Finding the biaxial strain in the (001) plane at which Ti3WSi2Ge2 (Pm) reaches a set density

Question: at which biaxial strain in the (001) plane does the density of Ti3WSi2Ge2 (Pm) reach 7.36 g/cm³, within 0.02 g/cm³? I answer it with r2SCAN calculations in GPAW 26.7.0. My calculations are restricted to -3.6, -2.4, -1.2 and 0 %, so the answer has to come from those runs.

The first setting I try is 0 %. Result: 7.15 g/cm³. Stretching a crystal usually lowers its density. With the current value too low, that points me to -1.2 %, and the run there gives 7.26 g/cm³.

Taking the last two points as a straight line puts the target at roughly -2.3 %, so I go to -2.4 %, the nearest setting. It gives 7.37 g/cm³. Close enough to 7.36 g/cm³. I stop the search after three runs.